Which of 15 crystals that contain silicon has an elastic constant C33 of 261 GPa, within 20 GPa? We calculate elastic constant C33 for one candidate at a time, at the PET-OMAD-S level with UPET.

The table below lists the volume per atom of each candidate, known from earlier calculations.

```
candidate,structure,volume per atom (Å³)
CdAg2SiSe4,I-42m,24.95
MgZnSi2O6,R3,8.93
Si3GeSnC3,R3m,13.94
Si7SnC8,R3m,11.00
ZrSi4C5,R3m,11.44
ZrNbSiC,R3m,14.76
Si7Ge4PbC4,P3m1,15.43
TiBeSi,P6_3/mmc,12.28
SiGe7,P3m1,22.36
Si4GeC5,P3m1,10.65
SiGeO4,I-4,15.47
Cd3Si3B2C2,P-6m2,14.19
AlAgSi,P4/nmm,16.78
Co3IrSi4,R3,11.28
ZrSi4Ge5,I-4m2,22.46
```

Guided by earlier results for crystals that contain silicon, in which a larger volume per atom mostly accompanies a lower elastic constant C33, the search picks candidates accordingly.

The first candidate, SiGeO4, gives an elastic constant C33 of 64 GPa.

Since the value is too low, MgZnSi2O6 is tried next, having a smaller volume per atom of 8.93 Å³. It yields 321 GPa.

Next comes Si4GeC5, whose volume per atom of 10.65 Å³ is closest to the linear estimate of 10.46 Å³. Its result is 497 GPa.

The result for Si4GeC5 moved away from the target, against the rule of thumb, so volume per atom is not the only factor. The search continues. Since the value is too high, ZrNbSiC is tried next, having a larger volume per atom of 14.76 Å³. It yields 252 GPa.

Since this agrees with the target of 261 GPa, the search ends with this crystal.